**In search of the right biaxial strain in the (001) plane: the volume per atom of YIn2N3 (C2/c)**

At which biaxial strain in the (001) plane does the volume per atom of YIn2N3 (C2/c) reach 12.99 Å³, within 0.04 Å³? Calculations with PET-MAD-S 1.6 in UPET 0.3.1 are used to answer this question. Within this study, a crystal can be computed at -4.5, -3, -1.5 and 0 % only.

A first calculation at −4.5 % yields 12.40 Å³. It is well established that stretching a crystal usually gives it more volume. As the current result was too low, the setting −1.5 % was the sensible next choice, and it returned 12.97 Å³. The result falls within the tolerance, which concludes the search.